## The thickness of a film with (110) faces at which LaSO (Cmce) reaches a given band gap

The runs below search for the thickness of a film with (110) faces that gives LaSO (Cmce) a band gap of 2.292 eV, allowing 0.020 eV either way. They were done with r2SCAN in the unnamed code. Calculations exist at 5.4, 8, 10.7 and 13.4 Å. Settings in between were not run.

At 10.7 Å, the first calculation gives 2.175 eV. That is too low, but one result alone does not tell which way to move. So the next run is at 8 Å, which gives 2.293 eV. This is within the tolerance, and the search ends after two runs.